### Finding the biaxial strain in the (0001) plane at which Al2O3 (R-3c) reaches a given in-plane stress

At what biaxial strain in the (0001) plane does the in-plane stress of Al2O3 (R-3c) reach -5.63 GPa, within 0.50 GPa? To be settled by PBE calculations in VASP 6.6.1. Only -1, -0.5, +0.5 and +1 % can be run, and nothing else is available.

Run 1, at -0.5 %, gives -2.79 GPa. -1 % next, because the value is too high and more stretching needs more tensile stress. Result: -5.69 GPa. That meets the target of -5.63 GPa within tolerance. No further runs needed. An interpolation between the runs puts the exact value of -5.63 GPa at about -0.990 %.